At which biaxial strain in the (11-20) plane does the strain normal to the plane of Ni3Au3Sn2 (R-3m) reach -1.301 %, within 0.200 %? We answer this with PBEsol calculations in SIESTA. We pick the answer from -1.5, -0.75, +0.75 and +1.5 %, because those are the only settings we can run.

At -1.5 %, the first calculation yields 2.211 %. The current value is too high. Physics tells us that a crystal that is stretched in a plane usually gets thinner across it. On that basis we pick +0.75 % next and get -1.200 %. With this result inside the tolerance, the search is complete.